Using AM05 in Quantum ESPRESSO 7.5, we calculate the maximum zone-centre phonon frequency without LO shift of 15 crystals of three elements one by one until a value of 322 cm⁻¹, within 20 cm⁻¹, turns up. From earlier calculations, the volume per atom of each candidate is already known:

| candidate | volume per atom (Å³) |
|---|---|
| BaGeO3 (Amm2) | 14.2 |
| TiCO4 (F-43m) | 16.4 |
| BaZrO3 (cubic perovskite) | 14.8 |
| KNbO3 (P4mm) | 12.9 |
| BaLiBi (P-6m2) | 33.0 |
| CaSnO3 (cubic perovskite) | 13.1 |
| BaLiSb (P-6m2) | 31.3 |
| CaLiP (P-62m) | 19.0 |
| GaInSb2 (P-4m2) | 31.7 |
| VFeP (half-Heusler) | 12.2 |
| Ba2PI (R-3m) | 39.9 |
| LaScO3 (P3m1) | 13.7 |
| LuYO3 (P3m1) | 12.7 |
| BaTiO3 (R3m) | 13.0 |
| GaAlSb2 (P-4m2) | 29.0 |

Earlier results for crystals of three elements show that those with a larger volume per atom mostly have a lower maximum zone-centre phonon frequency without LO shift. We use this to guide the choice. First up is BaZrO3, which gives 485 cm⁻¹. The last value is too high. A larger volume per atom points to CaLiP, at 19.0 Å³, which gives 397 cm⁻¹. The value is above the target. A larger volume per atom is therefore sought, and GaAlSb2 (29.0 Å³) is calculated next, giving 324 cm⁻¹. That matches the target within the tolerance. This crystal is the one we were looking for.